### Strain along [001] under uniaxial stress and the transverse strain of MgCdHg2Te4 (Pmm2)

For MgCdHg2Te4 (Pmm2), the question was at which strain along [001] under uniaxial stress its transverse strain would equal 0.26 %, within 0.06 %. It was answered with PBE calculations run in VASP. Only -1.5, -0.75, +0.75 and +1.5 % were available as settings for the runs.

The first run, at +0.75 %, gave -0.29 %. The value so far was too low. Since a crystal that is stretched in one direction usually shrinks across it, the next run used -0.75 %, which gave 0.29 %. That value was close enough to 0.26 %, and the search stopped there, having taken two runs. Interpolated between the runs, the setting for exactly 0.26 % was about -0.672 %.